### The effective electron mass of crystals that contain arsenic and a search for a chosen value

Among 13 crystals that contain arsenic, I searched for the one whose effective electron mass is 0.289 mₑ, with a tolerance of 0.010 mₑ. I calculated the effective electron mass for each candidate in turn using PBEsol in GPAW with local orbitals. The table below lists the band gap of each candidate, taken from earlier calculations.

| candidate | band gap (eV) |
|---|---|
| Al2Ga2SbAs3 (Pmm2) | 0.414 |
| Al2Ga5InAs8 (Cm) | 0.379 |
| In4AsP3 (I-42m) | 0.353 |
| AlIn2AsP2 (I-4m2) | 0.886 |
| B6Sb5As (Cm) | 0.697 |
| Al3Ga2InAs6 (Cm) | 0.837 |
| Al2AsP (R3m) | 1.279 |
| Al3GaIn4As8 (I-4m2) | 0.393 |
| Al4As3P (I-42m) | 1.266 |
| Co4SbAs3S4 (R3) | 0.683 |
| Al6Sb5As (Cm) | 0.933 |
| SrCdAsI (Pmm2) | 0.821 |
| Al2InSb2As (Imm2) | 0.536 |

My choice was guided by a trend in earlier results for crystals that contain arsenic: those with a larger band gap mostly also have a larger effective electron mass.

1. For Al6Sb5As, the first candidate, I got an effective electron mass of 0.122 mₑ.
2. Since the result was below the target, I moved to a larger band gap and tried Al4As3P (1.266 eV), which gave 0.293 mₑ.

So this is the crystal I was searching for, and I stopped at this point.